## Which strain along [111] under uniaxial stress gives Si (diamond) the wanted maximum zone-centre phonon frequency without LO shift

We search for the strain along [111] under uniaxial stress that brings the maximum zone-centre phonon frequency without LO shift of Si (diamond) to 500.88 cm⁻¹, with a tolerance of 0.70 cm⁻¹. Each run uses PBE in ABINIT. Only the settings -2, -1, 0, +1 and +2 % are available for runs.

At 0 %, the first calculation yields 502.38 cm⁻¹. The result exceeds the target. A second run at −2 % is needed to see the trend, and it yields 514.06 cm⁻¹. Since the last change led away from the target, we try +1 % instead and obtain 500.59 cm⁻¹. The result lies within the tolerance, and the target of 500.88 cm⁻¹ is met after three runs.